For CdS (zinc blende), the band gap depends on pressure. The aim is a value of 1.07 eV, within 0.01 eV. The calculations are done with LDA in Elk. A separate method was used for the structures. They were relaxed with PBEsol first. The settings at which a calculation may be performed are restricted to 0, 2, 4, 6 and 8 GPa.

The first run is at 0 GPa. It gives 0.86 eV. The first value was too low. It came from a setting at the end of the range. Every other setting lies on the same side. We try 4 GPa and get 0.98 eV. The value moved toward the target. It did not reach it. A run at 6 GPa, further in the same direction, gives 1.03 eV. A linear estimate puts the target near 7.6 GPa. The nearest setting available is 8 GPa. There the result is 1.07 eV. This result is within the tolerance. In total the search used four runs.